Adjustment of share of W replaced by Au to set the volume per atom of W (bcc)

The volume per atom of W (bcc) was to be brought to 17.99 Å³, within 0.08 Å³, by choice of the share of W replaced by Au. The runs used PET-OMat-S in UPET. Only the settings 0, 37.5, 62.5, 87.5 and 100 % were available for the runs.

The search began at 62.5 %, which gave 17.16 Å³. The result fell short of the target, but a single run gave no direction. A second run at 87.5 % gave 17.81 Å³. From the last two runs, a linear estimate pointed to about 94 %. At 100 %, the nearest setting available, the result was 18.00 Å³. That met the target of 17.99 Å³ within the tolerance, so the search stopped.